Here the aim was an elastic constant C12 of 19.32 GPa, within 4.00 GPa, among 16 crystals of space group P3m1 that contain phosphorus. Each candidate was calculated in turn at the PET-MAD-S 1.6 level in UPET 0.3.1. For each candidate, the table below lists the volume per atom from earlier calculations.

| candidate | volume per atom (Å³) |
|---|---|
| In3SbP2 | 28.565 |
| Al3SbAsP | 24.166 |
| Na4PBr2N | 22.698 |
| AlGaIn4P6 | 23.902 |
| CaPb2SbP | 31.147 |
| Ga3SbPN | 19.641 |
| Al3Ga3Sb5P | 27.614 |
| B4PN3 | 7.133 |
| Ga3In3AsP5 | 23.354 |
| B3AsPN | 10.456 |
| AlIn2Sb2P | 29.791 |
| GaIn2As2P | 25.647 |
| Al2SbP | 24.829 |
| CaZn2SbP | 22.089 |
| K2Cd2SbP | 34.804 |
| Mg2PBr | 22.866 |

The choice of the next candidate was based on earlier results for crystals of space group P3m1 that contain phosphorus, in which a larger volume per atom mostly accompanies a lower elastic constant C12. We began with Al2SbP, whose elastic constant C12 comes out as 42.80 GPa. Being too high, the value calls for a larger volume per atom. For In3SbP2, with 28.565 Å³, the result is 37.79 GPa. With the value above the target, we turned to CaPb2SbP, whose volume per atom is larger at 31.147 Å³, giving 21.38 GPa. Accordingly, this is the crystal being sought, found after three runs.